## Search among crystals of space group P6_3/mmc that contain tin for a crystal with a specified elastic constant C11

We searched 13 crystals of space group P6_3/mmc that contain tin for a crystal whose elastic constant C11 equals 93 GPa to within 5 GPa, calculating one candidate at a time with MACE-MPA-0 in MACE.

The mean nearest-neighbour distance of each candidate, known from earlier calculations, is listed below.

| candidate | mean nearest-neighbour distance (Å) |
|---|---|
| LiSnPb | 3.1464 |
| CuAg2Sn3 | 2.7489 |
| MgCu2Sn | 2.5556 |
| Mg3Sn | 3.1565 |
| Na2InSn | 3.1372 |
| SrLiSn | 3.1315 |
| Na2AgSn | 3.0525 |
| In2CuSn3 | 2.8681 |
| SrAlSn | 2.9469 |
| SrInSn | 3.0816 |
| CoCuSn | 2.5582 |
| ScAuSn | 2.8667 |
| Li9Sn4 | 2.8001 |

Among crystals of space group P6_3/mmc that contain tin, earlier results showed that the elastic constant C11 was mostly lower where the mean nearest-neighbour distance was larger, and candidates were chosen accordingly.

A first calculation for ScAuSn yielded an elastic constant C11 of 168 GPa.

As the last result was too high, the search moved to a larger mean nearest-neighbour distance and took Mg3Sn (3.1565 Å), giving 62 GPa.

From the last two results, a straight line indicated a mean nearest-neighbour distance of about 3.0717 Å. Of the crystals not yet calculated, SrInSn (3.0816 Å) was closest and gave 74 GPa.

A linear estimate from the two most recent results put the target near a mean nearest-neighbour distance of 2.9630 Å. The closest remaining candidate was SrAlSn, with 2.9469 Å, which yielded 95 GPa.

This matched the target of 93 GPa within the tolerance, so this crystal was the one being looked for.